The search covers 10 crystals that contain cadmium, of which one with a band gap of 1.96 eV, to within 0.08 eV, is required. Each candidate is calculated individually with LDA in Quantum ESPRESSO. Prior to these calculations, all structures were relaxed with PBEsol. The table below gives the mean atomic mass of every candidate, which is known in advance.

| candidate | structure | mean atomic mass (u) |
|---|---|---|
| Zn4CdS5 | R3m | 53.4 |
| CdHg2Te3 | P3m1 | 149.4 |
| CdO | wurtzite | 64.2 |
| Zn5CdSe6 | P3m1 | 76.1 |
| MgZn2Cd3S6 | P3m1 | 57.1 |
| Cd4HgSe5 | R3m | 104.5 |
| CaCdS2O8 | Amm2 | 28.7 |
| MgZnCd2Se2S2 | P3m1 | 67.1 |
| Be2CdN2 | P-3m1 | 31.7 |
| MgCdS2 | I-42d | 50.2 |

For crystals that contain cadmium, earlier results suggest that a higher mean atomic mass usually accompanies a smaller band gap, and the candidates are chosen with this in mind.

The first candidate is Zn5CdSe6, for which the band gap comes out as 0.69 eV. Being too low, this value points to a crystal with a lower mean atomic mass. CaCdS2O8, with 28.7 u, is calculated next and gives 3.40 eV. A straight line through the preceding two results meets the target at a mean atomic mass of approximately 53.9 u. The candidate closest to this is Zn4CdS5, with 53.4 u, and it yields 1.39 eV. A linear estimate from the last two results suggests a mean atomic mass of roughly 46.4 u. Among the candidates left, MgCdS2 (50.2 u) is nearest, and its calculation yields 1.96 eV. This crystal thus satisfies the criterion, and the search ends here.